In this example we have 11 crystals that contain cadmium and want to find one whose effective electron mass is 0.19 mₑ, within 0.01 mₑ. The effective electron mass is calculated for one candidate at a time, using LDA in VASP. Earlier calculations have already provided the band gap for every candidate, as shown in the table below.

| candidate | band gap (eV) |
|---|---|
| ScInCdO4 (R3m) | 1.315 |
| BeCdSeS (Pmm2) | 1.523 |
| Mg3Zn4CdS8 (Pm) | 2.052 |
| Mg2CdHg2Se5 (I-4m2) | 0.373 |
| MgZn2CdO4 (Pmm2) | 0.766 |
| Al4Cd2Se3S5 (Cm) | 1.728 |
| ZnCdSb3I (Cc) | 0.881 |
| MgAl4CdO8 (F-43m) | 3.752 |
| Cd4TeSe2S (Pm) | 0.298 |
| ZnCdHgS3 (Imm2) | 0.565 |
| ZnCd3Se4 (Cm) | 0.507 |

To choose among the candidates, we rely on earlier results for crystals that contain cadmium. In those, a larger band gap has mostly been accompanied by a larger effective electron mass.

1. Our first choice is MgAl4CdO8. Its effective electron mass turns out to be 0.36 mₑ.
2. Since the result is too high, the next candidate should have a smaller band gap. Mg3Zn4CdS8, at 2.052 eV, gives 0.19 mₑ.

This crystal therefore meets the target of 0.19 mₑ within the tolerance, and the search stops after two runs.